The task was to find the biaxial strain in its plane that brought the ionisation energy of ZrHf3Se8 (single layer) to 5.794 eV, within 0.010 eV. Each run was a PBE calculation done in VASP 6.6.1. We could only run calculations at 0, +0.75, +1.5 and +2.25 %, so we limited the search to these settings.

Our first run was at 0 %. It gave 5.584 eV. We had started at one end of the range, and the result there was already too low. Because no setting lay further out on that side, the search could only continue in the other direction. The next run used +0.75 % and returned 5.656 eV. We drew a straight line through the last two results. It crossed the target at about +2.19 %, so we ran the nearest available setting, +2.25 %, and got 5.788 eV. That result fell within the tolerance of the target, and we ended the search after three runs.

For reference, every run from the steps above is collected here in the order it was carried out.

```
strain (%),ionisation energy (eV)
0,5.584
0.75,5.656
2.25,5.788
```